### Screening single layers for a target ionisation energy

Question: which of 10 single layers reaches an ionisation energy of 6.725 eV, to within 0.080 eV? Candidates are run one after another with MS2 in GPAW 26.7.0.

The table below lists the band gap of each candidate, as found in earlier calculations.

```
candidate,band gap (eV)
MgI2,4.248
PtS2,2.117
SnO,3.201
MoS2,1.706
WMoTe4,1.204
SnS,1.675
PtSe2,1.531
Cr2IBr3Cl2,2.465
GaSe,2.507
PtTe2,0.717
```

Among single layers, a larger band gap has mostly gone with a higher ionisation energy in earlier results, and the search uses that as a guide. We start with WMoTe4, which gives 4.928 eV. That is too low, so next comes a crystal with a larger band gap: SnO, at 3.201 eV. It gives 5.792 eV. Since that is too low, we pick MgI2, whose band gap is larger at 4.248 eV. Its result is 6.734 eV. This is the crystal the search was after, found after three runs.